### Matching a required volume per atom within a set of crystals that contain scandium

Here is a search problem. Which of these 9 crystals that contain scandium has a volume per atom of 14.27 Å³ to within 0.80 Å³? We answer it with the unnamed code at the PBE level, one candidate after another. To guide the choice, we use the mean atomic mass, which is known for all candidates:

<table>
<tr><th>candidate</th><th>mean atomic mass (u)</th></tr>
<tr><td>Sc2Si (cubic Laves)</td><td>39</td></tr>
<tr><td>ScBiTe3 (P4/mmm)</td><td>127</td></tr>
<tr><td>Sc2W (P6/mmm)</td><td>91</td></tr>
<tr><td>ScB2P3 (P4/mmm)</td><td>27</td></tr>
<tr><td>Sc3Te (Fm-3m)</td><td>66</td></tr>
<tr><td>ScBSbP3 (Pmmm)</td><td>45</td></tr>
<tr><td>LuSc4Se3 (Pm-3m)</td><td>74</td></tr>
<tr><td>Sc2SO (P4/mmm)</td><td>34</td></tr>
<tr><td>CaSc2 (rutile)</td><td>43</td></tr>
</table>

Earlier results for crystals that contain scandium show that those with a higher mean atomic mass mostly have a larger volume per atom. We use this to guide the choice.

The first candidate is Sc2W. Its volume per atom comes out as 20.11 Å³. Since the result exceeds the target, the next candidate has a lower mean atomic mass. This is Sc3Te (66 u), which gives 22.78 Å³. Contrary to what we expected, Sc3Te is further from the target. Clearly, more than the mean atomic mass matters. Since the result exceeds the target, the next candidate has a lower mean atomic mass. This is Sc2SO (34 u), which gives 14.78 Å³. This crystal meets the target, and we have found it after three runs.